For 14 crystals that contain aluminium, the effective hole mass is computed candidate by candidate with r2SCAN+D3(BJ) in VASP until one reaches 0.24 mₑ within 0.03 mₑ. Earlier calculations give the band gap of each candidate:

| candidate | structure | band gap (eV) |
|---|---|---|
| AlGa2BN4 | Pmm2 | 2.6 |
| Al8Te2Se3S3 | Cm | 1.4 |
| AlGa4As4P | I-4m2 | 1.5 |
| AlGa2In5Te3Se5 | Pm | 0.8 |
| AlGaBN3 | Cm | 2.0 |
| Al2SeS | Cm | 1.8 |
| GaAlSb2 | Cm | 0.8 |
| AlSe | P-6m2 | 1.5 |
| Al2Ga6Te3Se3S2 | Pm | 1.2 |
| AlB7As8 | Pmm2 | 0.5 |
| Al8Se7S | Pm | 1.5 |
| Al5Ga3Te3Se3S2 | Pm | 1.3 |
| AlGa4As4N | I-4m2 | 0.7 |
| Al6Ga2Te3Se5 | Pm | 1.3 |

Earlier results for crystals that contain aluminium show that a larger band gap mostly accompanies a larger effective hole mass. This trend guides the choice of candidates.

1. The first candidate, Al2Ga6Te3Se3S2, gives an effective hole mass of 0.38 mₑ.
2. The next candidate, AlGa2In5Te3Se5, has a smaller band gap of 0.8 eV, chosen because the last result was too high. Its result is 0.26 mₑ.

The crystal therefore matches the target of 0.24 mₑ within tolerance, after two runs.